The aim here is to find the biaxial strain in the (0001) plane at which MgZn3O4 (P3m1) has a strain normal to the plane of -1.32 %, to within 0.30 %, using PET-OMAD-S in UPET. Runs are only possible at the following settings: -2.4, -1.2, +1.2 and +2.4 %.

Our first run is at -1.2 % and gives 1.17 %.

So far the value is too high. Since a crystal that is stretched in a plane usually gets thinner across it, the next run moves to the side that this points to, with +2.4 %, and gives -2.74 %.

A linear estimate from the last two results puts the target near +1.1 %. We therefore run at +1.2 %, the closest available setting, and obtain -1.27 %.

This is close enough to the target of -1.32 %, within the tolerance, and the search ends after three runs.